The thickness of a film with (001) faces required for WMo (P2_1/m) to have a mean nearest-neighbour distance of 2.6914 Å, within a tolerance of 0.0030 Å, is found through a series of EAM calculations in LAMMPS 22 Jul 2025. Runs can be carried out at 5.2, 10.4, 15.6 and 20.7 Å, and at no other setting.

A first calculation at 15.6 Å yields 2.7052 Å.

The result lies above the target. Since one run alone does not indicate the direction, a second run follows at 5.2 Å, giving 2.6573 Å.

With the target bracketed by 5.2 Å and 15.6 Å, the search continues at 10.4 Å, where the result is 2.6927 Å.

The result therefore matches the target of 2.6914 Å within the tolerance, and no further runs are needed.